# Finding the biaxial strain in the (0001) plane that gives ZrHf (WC type) a set Fermi velocity

We sought the biaxial strain in the (0001) plane at which the Fermi velocity of ZrHf (WC type) reached 3.044 ×10⁵ m/s to within 0.007 ×10⁵ m/s, using PBEsol calculations in GPAW. The search was limited to the settings for which runs were possible, namely -1, 0, +1 and +2 %.

A first run at -1 % gave 3.016 ×10⁵ m/s. With the first run at one end of the range and its value too low, the remaining settings all lay on one side. We ran +1 % next and obtained 3.090 ×10⁵ m/s. Following a straight line through the previous two runs to about -0.2 %, we ran at the nearest setting, 0 %, and obtained 3.047 ×10⁵ m/s. The value was within the tolerance, which ended the search.